**Tuning the band gap of BaTe (rock salt) through the pressure**

I ask at which pressure the band gap of BaTe (rock salt) reaches 2.001 eV, within 0.006 eV, and answer this with r2SCAN calculations in VASP. For this question I was limited to 0, 0.5, 1 and 2 GPa.

The initial run at 2 GPa gives a value of 1.881 eV. My first result, obtained at one limit of the settings, was below the target. With only one direction left to explore, I ran 0.5 GPa next and obtained 1.967 eV.

The last two runs, joined by a straight line, put the target at roughly -0.09 GPa. At 0 GPa, the nearest available setting, I find 1.998 eV. This matches the target of 2.001 eV within the tolerance, so I stopped the search after three runs.